**Films that contain iron with a chosen surface energy**

Which of these 11 films that contain iron has a surface energy of 2.62 J/m², within 0.03 J/m²? The surface energy is calculated with PBEsol in VASP 6.6.1, one candidate at a time. For each candidate, the mean nearest-neighbour distance is known from earlier calculations:

| candidate | crystal structure | film | mean nearest-neighbour distance (Å) |
|---|---|---|---|
| Fe2Co(010) | Fmmm | 7.9 Å | 2.3863 |
| FeCoNi2(110) | Pmmm | 4.0 Å | 2.3726 |
| FeNi3(100) | Pmmn | 6.0 Å | 2.4255 |
| FeRh(110) | CsCl type | 4.2 Å | 2.4926 |
| Fe2CoNi(100) | Pmma | 7.0 Å | 2.4411 |
| Fe3Pd(111) | Cu3Au type | 6.4 Å | 2.5461 |
| FeNiB(010) | Ima2 | 5.0 Å | 2.0021 |
| MnFe2Ni3(110) | Pmmm | 8.1 Å | 2.4134 |
| FePd(110) | P4/mmm | 3.8 Å | 2.5018 |
| FeSb(10-10) | NiAs type | 6.8 Å | 2.4914 |
| Fe3Co(110) | P4/mmm | 5.9 Å | 2.3926 |

Among films that contain iron, a larger mean nearest-neighbour distance has mostly gone with a lower surface energy in earlier results. That is a useful guide for picking the next candidate.

The first candidate is FeRh(110), and its surface energy comes out as 2.19 J/m². Since the result is below the target, a crystal with a smaller mean nearest-neighbour distance comes next. FeCoNi2(110), at 2.3726 Å, gives 2.38 J/m². The value falls short, so the search turns to FeNiB(010), whose mean nearest-neighbour distance is smaller at 2.0021 Å. Its result is 3.23 J/m². After three runs, the search ends without a match. The results so far and the rule that guided the search point to a mean nearest-neighbour distance between 2.0021 Å and 2.3726 Å, but none of the untried candidates falls in that range. The closest result was that of FeCoNi2(110), at 2.38 J/m².